At what pressure does the mean nearest-neighbour distance of Al2GaIn4P7 (R3m) reach 2.404 Å, within 0.001 Å? Calculations with PET-OMAD-S in UPET answer this. Only a limited set of settings is available. It consists of 0, 0.5, 1 and 2 GPa.

The search begins at 0 GPa, with a result of 2.425 Å. We know that pressure usually brings the atoms closer together. The current value is too high. This points to 1 GPa as the next setting. The result is 2.415 Å.

Draw a straight line through the last two results. It hits the target at about 2.10 GPa. We run the nearest setting, 2 GPa, and get 2.405 Å. Close enough. The target of 2.404 Å is reached, and the search ends after three runs.